Thickness of a film with (11-20) faces required for a target surface energy in GaInN2 (P3m1)

The aim was a surface energy of 1.605 J/m² for GaInN2 (P3m1), with a tolerance of 0.002 J/m², reached by varying the thickness of a film with (11-20) faces. All runs were done in GPAW at the PBEsol level. Runs were available for 5, 6.7, 8.4 and 10.1 Å, and only for these.

The run at 8.4 Å came first and yielded 1.601 J/m². The first value fell short of the target, and a second run at 10.1 Å was needed to find the direction. It gave 1.581 J/m². The last step went the wrong way, so 5 Å, on the other side, was run next. It gave 1.695 J/m². Since the results at 5 Å and 8.4 Å bracketed the target, the next run was at 6.7 Å, which lies between them. The result was 1.605 J/m². This lay close enough to 1.605 J/m², and the search was ended after four runs.

The following table records every run in the order it was made.

```
thickness (Å),surface energy (J/m²)
8.4,1.601
10.1,1.581
5,1.695
6.7,1.605
```